# Data on crystals that contain silicon: selection by minimum direct gap

Which of 11 crystals that contain silicon has a minimum direct gap of 3.216 eV, within 0.200 eV? The minimum direct gap is calculated for one candidate at a time, with LDA in GPAW. Prior to these calculations, all structures were relaxed with HSE06.

The candidates are listed below together with their known mean atomic mass.

```
candidate           mean atomic mass (u)
SiC (P6_3mc)                        20.0
Y3Si5N9O (Pbcm)                     30.5
Al3Si5N9O (Pbcm)                    20.2
SiO2 (C222_1)                       20.0
CdCu2SiTe4 (I-42m)                  97.2
SiC2N4 (Pn-3m)                      15.4
SrAu2SiS4 (I222)                    79.7
ZnAg2SiS4 (I-4)                     54.7
Cu2HgSiS4 (I-42m)                   60.5
SiN2 (Pa-3)                         18.7
Au2SiPbS4 (I222)                    94.7
```

A trend known from earlier results for crystals that contain silicon was used: a higher mean atomic mass mostly goes with a smaller minimum direct gap.

The calculation for the first candidate, Y3Si5N9O, yields 2.871 eV. The last value lies below the target. Moving to a lower mean atomic mass, Al3Si5N9O (20.2 u) is calculated, and 1.616 eV is obtained. Against expectation, Al3Si5N9O gives a value further from the target. The mean atomic mass thus does not account for everything, and further candidates are calculated. Since the value is too low, a candidate with a lower mean atomic mass is chosen. SiN2 (18.7 u) gives 5.747 eV. With the result too high, SiC is taken next, as its mean atomic mass of 20.0 u is higher. It gives 3.305 eV. The target of 3.216 eV is matched within the tolerance by this crystal, and the search was closed after four runs.